Tuning the minimum direct gap of Sn4TeS7 (P3m1) by biaxial strain in the (0001) plane

Search for the biaxial strain in the (0001) plane that brings the minimum direct gap of Sn4TeS7 (P3m1) to 1.741 eV, within 0.007 eV. The values are calculated with G0W0@r2SCAN in VASP 6.6.1. The atomic positions and cells were relaxed with r2SCAN+D3(BJ) before this step. The set of possible settings is fixed. It consists of -1.5, 0, +1.5 and +3 %.

At +3 %, the first run gives 1.790 eV. The first run used a setting at one end of the range. Its result was too high. Only settings on one side remain. The next run uses 0 % and gives 1.738 eV. The target was 1.741 eV. This result is within the tolerance, so the search ends. Exactly 1.741 eV lies at roughly +0.17 %, by interpolation between the runs.